This search looks for the strain along [001] under uniaxial stress that gives Zr3HfO8 (Pmm2) a density of 7.05 g/cm³ ± 0.01 g/cm³. The runs are made with r2SCAN in VASP 6.6.1. Results can be obtained at 0, +1, +2 and +3 % only.

The first run is at 0 % and gives 7.16 g/cm³. So far the value is too high. It is known that stretching a crystal usually lowers its density. This points to +1 % as the next setting. The result is 7.10 g/cm³. Joined by a straight line, the last two runs reach the target at about +1.8 %. So the next run is at +2 %, the nearest setting available. It gives 7.05 g/cm³. This lies within the tolerance. The search ends after three runs.